## A target elastic constant C11 sought across crystals that contain niobium

The aim is to identify, among 10 crystals that contain niobium, a crystal whose elastic constant C11 is 397 GPa to within 9 GPa. Candidates are calculated one after another with PET-OMat-S using UPET. Values of formation energy from earlier calculations are available for all candidates and are shown here.

```
candidate	formation energy (eV/atom)
Nb6ZnNi (Pm-3)	-0.030
Nb2Cu3Ag (R-3m)	0.239
TaNbCrN3 (P3m1)	-0.774
TaNb2 (cubic Laves)	0.146
NbMnSb2 (P-3m1)	-0.039
ErNbC2 (R-3m)	-0.504
NbSi4C5 (P3m1)	-0.085
Nb2SiC (R-3m)	-0.413
TaNbGa2N4 (P-6m2)	-0.545
Nb5Mn5Si6 (P31m)	-0.422
```

The search draws on a tendency seen in earlier results for crystals that contain niobium, where those with a higher formation energy mostly have a lower elastic constant C11.

1. Calculated first, Nb2SiC has an elastic constant C11 of 251 GPa.
2. Since the result is below target, TaNbCrN3 is chosen for its lower formation energy of -0.774 eV/atom. It gives 432 GPa.
3. The value is above the target. Next comes a crystal with a higher formation energy: TaNbGa2N4, at -0.545 eV/atom. Its result is 518 GPa.
4. The result for TaNbGa2N4 moved away from the target, contrary to the rule of thumb. The formation energy therefore does not determine the outcome alone. As the result exceeds the target, the next candidate should have a higher formation energy. Nb5Mn5Si6, with -0.422 eV/atom, yields 275 GPa.
5. The straight line through the two most recent results reaches the target at a formation energy of about -0.484 eV/atom. ErNbC2, whose formation energy of -0.504 eV/atom is nearest, yields 389 GPa.

The search therefore ends with this crystal, having required five runs in total.